Adjusting biaxial strain in the (010) plane to reach a set in-plane stress for AlGaCd3SnO8 (Cm)

The in-plane stress of AlGaCd3SnO8 (Cm) is to be brought to 4.1 GPa (tolerance 0.4 GPa) by varying the biaxial strain in the (010) plane. Each run uses PBE in SIESTA. Available settings for the runs: -2, -1, +1 and +2 %. No other values can be run.

At −1 % the first run gives −2.0 GPa. So far the value is too low. The next run uses +1 %, chosen because more stretching needs more tensile stress. It gives 2.1 GPa. From a linear estimate through the last two points, the target lies at about +2.0 %. The nearest setting available is +2 %, which gives 4.2 GPa. The target was 4.1 GPa, and this result is within tolerance. Done.